At which pressure would the entropy at 298 K of LiBr (rock salt) come to 27.80 J/(K·mol of atoms), within 0.50 J/(K·mol of atoms)? We answered this with PBEsol runs in VASP 6.6.1. The available runs covered 0, 5, 10 and 15 GPa and no other settings.

The search began at 0 GPa, with a result of 36.02 J/(K·mol of atoms).
Because the first run, at an extreme setting, already gave a value that was too high, the search could only move in one direction. 5 GPa came next and gave 30.83 J/(K·mol of atoms).
A straight line through the last two runs reached the target at about 7.9 GPa. The nearest available setting was 10 GPa, which gave 27.94 J/(K·mol of atoms).
It was within the tolerance, so the search stopped there.

The runs are listed below in the order in which they were done.

```
pressure (GPa)  entropy at 298 K (J/(K·mol of atoms))
0                                               36.02
5                                               30.83
10                                              27.94
```